Matching a target maximum zone-centre phonon frequency without LO shift within crystals that contain germanium

Using SevenNet-l3i5 in SevenNet, I calculate the maximum zone-centre phonon frequency without LO shift of 12 crystals that contain germanium one at a time until one reaches 968.00 cm⁻¹ within 20.00 cm⁻¹. Below, each candidate is listed with its mean atomic mass, which I already have.

```
candidate    structure  mean atomic mass (u)
Ge2SeS            R-3m                    64
HfGe2SnO8         Cmm2                    48
NbAlSiGeO8       I-4m2                    29
RbNaGeF6          P3m1                    33
Co4Si3Ge            R3                    49
Hf3Co3Si2Ge        P-6                    93
NiPd2Pt2Ge        Pmmm                   122
CuGeP2           I-42d                    50
ZrNbGe2O6       P4/mmm                    43
SiGe2SnO8           P2                    35
Pt8Si7Ge            Pm                   114
Ge3Sn             P3m1                    84
```

For crystals that contain germanium, earlier results link a higher mean atomic mass to a lower value of maximum zone-centre phonon frequency without LO shift in most cases. I pick candidates with this in mind.

The search begins with SiGe2SnO8. Its maximum zone-centre phonon frequency without LO shift is 772.68 cm⁻¹.

The result is below the target. Next is NbAlSiGeO8, with a lower mean atomic mass of 29 u, which gives 959.96 cm⁻¹.

With this crystal the search is complete after two runs.